Tuning the mean nearest-neighbour distance of Ba2N (R-3m) by biaxial strain in the (0001) plane

This search varies the biaxial strain in the (0001) plane for Ba2N (R-3m). The target is a mean nearest-neighbour distance of 2.770 Å, give or take 0.004 Å. The calculations use r2SCAN in the unnamed plane-wave code. We can run at -2.4, -1.2, 0, +1.2 and +2.4 %. No other settings are possible.

The search begins with a run at 0 %, which gives 2.754 Å. So far the result is too low. Since stretching a crystal usually moves its atoms apart, the next run uses +2.4 %. The result is 2.789 Å.

By a linear estimate, the target lies at about +1.1 %. The next run is at +1.2 %, the nearest available setting. It yields 2.771 Å. This result meets the target. The search stops after three runs.